The transverse speed of sound of HgTe (zinc blende) as a function of share of Te replaced by Se

This section follows a search for the share of Te replaced by Se at which the transverse speed of sound of HgTe (zinc blende) equals 1.507 km/s within 0.009 km/s, using Stillinger-Weber in LAMMPS 22 Jul 2025. We cannot choose the setting freely, because runs are possible only at 0, 25, 50, 75 and 100 %.

We start at 50 % and obtain 1.403 km/s.
The result is too low, but from one point we cannot yet see the direction. A second run at 75 % gives 1.455 km/s.
From a straight line through the two latest points, the target should lie near 100 %. The closest setting available, 100 %, yields 1.510 km/s.
Since this lies within the tolerance, no further runs are needed. In total the search took three runs.